Among 15 crystals of three elements I want to find one with a band gap of 1.0 eV, within 0.1 eV. The band gap is computed with GLLB-SC in GPAW for one candidate after another. The geometries used here come from an earlier relaxation with PBEsol, which is a different method. Each candidate comes with a known mean atomic mass, given in this table.

```
candidate              mean atomic mass (u)
AgNO3 (R-3c)                             34
Mg3SbP (P3m1)                            45
TiGeO4 (P6_3mc)                          31
Mg3AsP (P3m1)                            36
MgGeO2 (Amm2)                            32
Al2InP3 (P3m1)                           44
Ca3AsN (Pm-3m)                           42
BaTeSe (Cc)                             115
Cs2HfS3 (P2_1/m)                         90
ZnPtF6 (R-3m)                            47
Pb3Te2Se (Immm)                         159
Al3InSb4 (P-43m)                         85
Ta2Cd2O7 (Fd-3m)                         64
CdPbS2 (P-4m2)                           96
TaFeSb (half-Heusler)                   120
```

I rely on a pattern seen earlier for crystals of three elements: those with a higher mean atomic mass mostly show a smaller band gap.

To begin, I calculate CdPbS2 and obtain a band gap of 2.2 eV.

That is too high, so I turn to a crystal with a higher mean atomic mass: TaFeSb, at 120 u. It gives 1.7 eV.

A straight line through the last two results puts the target at a mean atomic mass of about 154 u. Of the crystals left, Pb3Te2Se comes nearest, at 159 u, and it gives 1.0 eV.

The result lies within the tolerance of the target, which makes this the crystal I wanted.